Which of the 10 crystals that contain calcium reaches a band gap of 3.4 eV, within 0.1 eV? The candidates are calculated in turn with PBEsol, using VASP. Earlier calculations give the formation energy for each candidate, as shown below.

| candidate | structure | formation energy (eV/atom) |
|---|---|---|
| Ca4PdO6 | R-3c | -2.4331 |
| Sr2CaTeO6 | C2/m | -2.5030 |
| CaTi2S4 | spinel | -1.4490 |
| Ba2Ca2BiSbS | I4mm | -1.3766 |
| BaCa2S3 | P-3m1 | -2.1263 |
| SrCaBrN | P2/m | -1.4732 |
| Ca2TaSnO6 | P4/mmm | -2.4781 |
| BaCaHf2O6 | P4/mmm | -3.4164 |
| CaRuO3 | I4/mcm | -1.8948 |
| CaMg2AsN | P4/mmm | -0.9125 |

Since earlier results for crystals that contain calcium show that a higher formation energy mostly comes with a smaller band gap, the candidates are chosen with this in mind. We begin with SrCaBrN, which gives 1.9 eV. Since the value lies below the target, BaCa2S3 follows, with its lower formation energy of -2.1263 eV/atom. It yields 1.8 eV. Against expectation, the result for BaCa2S3 is further from the target than before. Other factors besides the formation energy must play a role. We continue. Since the value lies below the target, Sr2CaTeO6 follows, with its lower formation energy of -2.5030 eV/atom. It yields 3.4 eV. Since this is within the tolerance, this crystal is the one that was looked for.